## Which of the crystals of four elements has the longitudinal speed of sound I want?

The aim is a crystal with a longitudinal speed of sound of 3.35 km/s, within 0.20 km/s, chosen from 12 crystals of four elements. Candidates are calculated one by one with MACE-MPA-0 in MACE 0.3.16.

What I have to start with is the mean atomic mass of each candidate, listed below.

| candidate | structure | mean atomic mass (u) |
|---|---|---|
| GaCd2CuTe4 | Cm | 108.6 |
| LuScSi2O7 | C2 | 35.3 |
| BaSr2Sn3O9 | P-3m1 | 54.2 |
| TaCrAlC | P6_3mc | 68.0 |
| TaNbMo2P4 | Amm2 | 73.7 |
| Sc2TiSnO7 | Cm | 33.5 |
| ScGaIn2O6 | P-6m2 | 44.0 |
| AgSnTeSe | R3m | 108.3 |
| Zn2CdCuO4 | P3m1 | 46.3 |
| YSc2AlN4 | R-3m | 32.7 |
| TiTaCo5Ru | Pmm2 | 78.1 |
| Be2GeSnSb4 | I-4 | 87.1 |

Within crystals of four elements, earlier results point to a trend: the mean atomic mass and the longitudinal speed of sound mostly move in opposite directions. I choose the next candidate with this in mind. The first candidate is YSc2AlN4. It gives 8.61 km/s. The result is too high. The next candidate should have a higher mean atomic mass, so I take AgSnTeSe, with 108.3 u, and obtain 3.19 km/s. This is near enough to 3.35 km/s, and I take this crystal as the one sought.